**Pressure needed for InCo4Bi (P-6m2) to reach a target density**

At which pressure does the density of InCo4Bi (P-6m2) come to 11.888 g/cm³, within 0.040 g/cm³? PBEsol calculations in GPAW were used to find out. Runs were possible only at 0, 3, 6 and 12 GPa.

Run one was done at 0 GPa and gave 11.069 g/cm³. The last result was too low. The next setting, 3 GPa, was chosen on the side indicated by the fact that pressure raises the density. It gave 11.306 g/cm³. A linear estimate from the last two results put the target at about 10.4 GPa. The run was made at 12 GPa, the closest setting, and gave 11.902 g/cm³. This was within the tolerance, and the search ended after three runs.